Calculations with rev-vdW-DF2 in VASP seek the strain along [0001] under uniaxial stress at which the Fermi velocity of PtTe2 (CdI2 type) equals 5.43 ×10⁵ m/s, within 0.01 ×10⁵ m/s. Runs can be made at 0, +1, +2 and +3 % only.

A first calculation at 0 % yields 5.67 ×10⁵ m/s. A result that is too high at an extreme setting leaves settings on one side only. The search therefore continued with +2 %. This run gave 5.51 ×10⁵ m/s.

By a linear estimate, the target lies at about +3.0 %. The run is made at +3 %, the nearest possible setting. It yields 5.43 ×10⁵ m/s. The value is within the tolerance of the target, so the search stopped.